The aim is to find which of 12 crystals that contain lanthanum has a volume per atom of 14.2 Å³, within 1.0 Å³. The volume per atom is calculated for one candidate at a time with rSCAN in VASP. For each candidate, the mean atomic mass is known in advance. The values are:

| candidate | structure | mean atomic mass (u) |
|---|---|---|
| LaN | wurtzite | 76.46 |
| LaPtSn | P-62m | 150.90 |
| La2SO2 | P-3m1 | 68.38 |
| LaScTa2O8 | P2 | 56.15 |
| NaLaZr2O6 | Fm-3m | 44.03 |
| NaLaHf2O6 | Fm-3m | 61.49 |
| La2Bi | I4/mmm | 162.27 |
| LaO | rock salt | 77.45 |
| NaLaTi2O6 | Fm-3m | 35.36 |
| LaFe3Si2 | P6/mmm | 60.44 |
| LaI2 | fluorite | 130.90 |
| KLaTe2 | R-3m | 108.30 |

Previous results for crystals that contain lanthanum show mean atomic mass and volume per atom rising together in most cases, those with a higher mean atomic mass having a larger volume per atom. This was used to direct the search.

The first candidate is La2SO2, with a calculated volume per atom of 19.7 Å³. The value exceeds the target. The next candidate therefore has a lower mean atomic mass: NaLaZr2O6, at 44.03 u, which gives 13.9 Å³. As the result lies within the tolerance, the search ended with this crystal.